The aim is a volume per atom of 9.8 Å³ for Ti4CN3 (C2/m), within 0.1 Å³. The biaxial strain in the (001) plane required is searched for with PBEsol in Quantum ESPRESSO 7.5. Calculations are available for -1.2, 0, +1.2 and +2.4 % only.

The first calculation, at 0 %, results in 9.4 Å³.

The result is too low, and stretching a crystal usually gives it more volume. The next setting is therefore +1.2 %, for which 9.6 Å³ is obtained.

Linear estimation from the last two results gives about +2.4 %. At +2.4 %, the nearest setting available, 9.8 Å³ is obtained.

The target of 9.8 Å³ is met within the tolerance, and the search is stopped.